The task for GaSb3Te2Se4 (Cm) is to find the share of Se replaced by S that brings its mean nearest-neighbour distance to 2.727 Å, within 0.007 Å, using r2SCAN+D3(BJ) calculations in VASP. Only 0, 25, 50, 75 and 100 % are available as settings for the runs.

Run 1, at 25 %, comes out at 2.669 Å. Below target so far. To find out which way to go, the next run is at 75 % and gives 2.623 Å. That step went the wrong way, so the next run is on the other side, at 0 %. It gives 2.729 Å. Close enough to 2.727 Å. Done after three runs.